This search looks through 12 films with (100) faces for a minimum direct gap of 2.682 eV, within 0.080 eV. I ran PBE calculations in GPAW 26.7.0 for one candidate after another. The table below gives the mean nearest-neighbour distance of each candidate, taken from earlier calculations.

| candidate | crystal structure | film | mean nearest-neighbour distance (Å) |
|---|---|---|---|
| Ga4InAs5(100) | Imm2 | 6.2 Å | 2.5056 |
| BaCdSbF(100) | P4/nmm | 4.6 Å | 2.6951 |
| GaAlAs2(100) | P-4m2 | 14.3 Å | 2.4756 |
| SiO2(100) | C222_1 | 8.8 Å | 1.6133 |
| Ga5Sb2As3(100) | C2 | 14.1 Å | 2.5573 |
| Al5AsP4(100) | I-4 | 13.2 Å | 2.3691 |
| MgZnTe2(100) | Pmn2_1 | 6.7 Å | 2.6613 |
| Al2GaSbAs2(100) | I-4m2 | 8.4 Å | 2.5096 |
| SiGeN2O(100) | P2_1 | 9.7 Å | 1.6997 |
| Nb2O5(100) | C2/m | 19.4 Å | 1.8492 |
| MgHg2Te2Se(100) | I-4m2 | 6.9 Å | 2.7375 |
| SrTiO3(100) | I4/mcm | 11.1 Å | 2.0051 |

To choose among the candidates, I rely on earlier results for films with (100) faces, which show that those with a larger mean nearest-neighbour distance mostly have a smaller minimum direct gap.

My first calculation was for Ga5Sb2As3(100). It gave 0.848 eV.

To bring the value up, I picked SiO2(100), with a smaller mean nearest-neighbour distance (1.6133 Å), and got 2.659 eV.

That matches the target of 2.682 eV within the tolerance, so this is the crystal I was after.